**Screening crystals that contain indium for a chosen mean nearest-neighbour distance**

Which of these 10 crystals that contain indium has a mean nearest-neighbour distance of 2.804 Å? We accept anything within 0.030 Å and check candidates one by one with PBEsol calculations in SIESTA 5.4.2.

The mean atomic mass is known for each crystal on the list:

| candidate | structure | mean atomic mass (u) |
|---|---|---|
| InBO3 | R-3c | 34.73 |
| ScGaIn2O6 | R3 | 44.03 |
| LiIn2Rh | Heusler | 84.87 |
| LiInSnO4 | Pmc2_1 | 43.50 |
| In8CdNi | C222 | 108.97 |
| InAgTeS | R3m | 95.59 |
| InCo3SnS2 | R-3m | 67.78 |
| YAl2InO6 | P-3m1 | 35.37 |
| Al3In3Sb2N4 | P3m1 | 60.41 |
| InNiCuPd | Pmmm | 85.87 |

We can use a trend from earlier results: among crystals that contain indium, the mean atomic mass and the mean nearest-neighbour distance mostly rise together. So when the mean nearest-neighbour distance should be larger, we pick a candidate whose mean atomic mass is higher. First up is Al3In3Sb2N4, with a mean nearest-neighbour distance of 2.231 Å. With the value below the target, InNiCuPd is tried next for its higher mean atomic mass of 85.87 u. The result is 2.656 Å. Linearly, the last two results point to a mean atomic mass near 94.74 u. The closest candidate still open is InAgTeS at 95.59 u, which gives 2.776 Å. This is the one, so we stop the search here.